Using PBE+D3(BJ) in GPAW, we search for the strain along [0001] under uniaxial stress that gives PtSn2SeS5 (P3m1) a volume per atom of 21.073 Å³, within 0.020 Å³. Only the settings -1, -0.5, 0, +0.5 and +1 % were available for the calculations.

The search begins at 0 %, with a result of 21.166 Å³.

The value so far is too high. Since stretching a crystal usually gives it more volume, the next setting should lie on the side that corrects this, so we try -0.5 %, which gives 21.085 Å³.

The result is within the tolerance, so the search is complete after two runs in total.